Problem: at which biaxial strain in the (001) plane does the density of HfTi6N7 (I4/mmm) reach 6.828 g/cm³, to within 0.020 g/cm³? This is answered by calculations with r2SCAN in VASP 6.6.1. Calculations can only be run at the following settings: -2, -1, 0, +1 and +2 %.

At 0 % the result is 6.769 g/cm³. The value so far is too low. Since stretching a crystal usually lowers its density, the next setting to try is -2 %, which gives 6.983 g/cm³.

Linearly, the target would lie at about -0.6 %. The closest setting available is -1 %. It gives 6.874 g/cm³. The target of 6.828 g/cm³ falls between the results for -1 % and 0 %, which are adjacent settings, yet neither result is within the tolerance. We therefore report the closest, -1 %, at 6.874 g/cm³. Linear interpolation between the two places the target at roughly -0.6 %.